Search for a specified transverse speed of sound among crystals of space group Imm2 that contain oxygen

The task is to identify which of 10 crystals of space group Imm2 that contain oxygen has a transverse speed of sound of 2.3 km/s, within 0.1 km/s. The transverse speed of sound is calculated for one candidate at a time with MACE-MPA-0 in MACE 0.3.16.

Values of the mean nearest-neighbour distance from earlier calculations are available for all candidates and are tabulated below.

| candidate | mean nearest-neighbour distance (Å) |
|---|---|
| BaTiSnPbO6 | 2.07 |
| TiSi2GeO8 | 1.80 |
| NaLi3Cu4O4 | 1.93 |
| SiGeSn2O8 | 1.87 |
| Mg2SiH2O5 | 1.47 |
| Mg2Zn2SiSnO8 | 1.90 |
| AgAu3Bi4O8 | 2.11 |
| BaSrCa2Sb2O | 2.83 |
| CaMg3CdO5 | 2.18 |
| NaLaRu2O6 | 2.08 |

Within crystals of space group Imm2 that contain oxygen, earlier results show a lower transverse speed of sound for most of those with a larger mean nearest-neighbour distance. This serves as a guide in choosing among the candidates.

Starting with NaLi3Cu4O4, the calculation yields a transverse speed of sound of 2.7 km/s.

To lower the result, the next crystal has a larger mean nearest-neighbour distance: NaLaRu2O6, at 2.08 Å. Its calculation gives 2.5 km/s.

Using a linear estimate from the last two results, the target corresponds to a mean nearest-neighbour distance of about 2.23 Å. CaMg3CdO5 is closest with 2.18 Å, and its calculation yields 4.1 km/s.

The result for CaMg3CdO5 moved away from the target, contrary to the rule of thumb. This indicates that the mean nearest-neighbour distance is not the sole factor. The search continues. With the result too high, a candidate with a larger mean nearest-neighbour distance is selected, namely BaSrCa2Sb2O at 2.83 Å. It yields 2.3 km/s.

The crystal sought has thus been found after four runs.